The aim is an in-plane stress of 3.130 GPa (tolerance 0.700 GPa) for SiC (R3m), to be reached by varying the biaxial strain in the (0001) plane. Calculations use Vashishta in LAMMPS. Calculations are available only at -1.6, -0.8, +0.8 and +1.6 %.

The first run, at -1.6 %, gives -7.831 GPa. +0.8 % is chosen next because the value is too low and more stretching needs more tensile stress. This run gives 3.499 GPa. This value falls inside the tolerance, which concludes the search.